# Crystals of space group Cm: finding a match for a target bulk modulus

Here we have 12 crystals of space group Cm, and we want the one whose bulk modulus is 149.5 GPa, within 4.0 GPa. We'll compute bulk modulus candidate by candidate with PET-MAD-S 1.6+D3(BJ) in UPET.

The table below collects the volume per atom of the candidates, as found in earlier calculations.

| candidate | volume per atom (Å³) |
|---|---|
| Bi2Sb4Te7Se2 | 32.20 |
| Al2B3As4P | 16.32 |
| In3SbAsP | 28.99 |
| Al6Ga2P7N | 18.76 |
| Y3Sc2GaN6 | 13.00 |
| TiPt2Se4S2 | 20.83 |
| Li6La2SeC2S | 14.92 |
| YGaIn2N4 | 15.00 |
| Zn6Te5S | 26.41 |
| Sb4TeSe5 | 28.08 |
| ZnCd2Te3 | 32.20 |
| As4P3Br3 | 26.00 |

Here's a helpful pattern: among crystals of space group Cm, the volume per atom and the bulk modulus tend to move in opposite directions. A larger volume per atom mostly means a lower bulk modulus.

The first candidate is Al2B3As4P, which gives 101.7 GPa. Too low. Next is Y3Sc2GaN6, whose volume per atom is smaller at 13.00 Å³, and it gives 151.4 GPa. That's within the tolerance of the target, so we have found our crystal.